Target: a formation energy of −1.14 eV/atom, within 0.05 eV/atom. Candidates: 14 crystals that contain copper. Each is calculated with PBEsol in the unnamed code, one at a time. The table below lists the mean nearest-neighbour distance of each candidate from earlier calculations.

```
candidate,structure,mean nearest-neighbour distance (Å)
InCu2Ag,P-6m2,2.5127
Y2Cu2SeSO2,Imma,2.3068
Cu3Au3Sn2,R-3m,2.6426
ZnCu2GeTe4,I-42m,2.5564
GaCdCuS3,Cc,2.3016
AlNi2Cu,P4/mmm,2.4770
Cu4AgSn,F-43m,2.5901
Sc2CuAgS4,I-4,2.3521
Al4CuIr,I422,2.5444
TaAl2Cu,P4/mmm,2.7227
Cu2AgAsSe4,I-42m,2.4043
Al2CuAgS4,I-4,2.2953
ScGaCu2Se4,I-4,2.4201
In2Ni3Cu,P-6m2,2.4879
```

Among crystals that contain copper, earlier results link a larger mean nearest-neighbour distance to a higher formation energy in most cases. We use this to choose. A first calculation on ScGaCu2Se4 gives −0.69 eV/atom. The value is above the target, so we pick a smaller mean nearest-neighbour distance. Y2Cu2SeSO2 has 2.3068 Å and gives −2.06 eV/atom. The linear estimate for the mean nearest-neighbour distance is about 2.3829 Å. Cu2AgAsSe4 comes closest among the remaining candidates, at 2.4043 Å. Result: −0.09 eV/atom. A linear estimate from the last two results gives a mean nearest-neighbour distance of about 2.3523 Å. The closest remaining candidate is Sc2CuAgS4 (2.3521 Å), which gives −1.15 eV/atom. This meets the target of −1.14 eV/atom. The search ends here.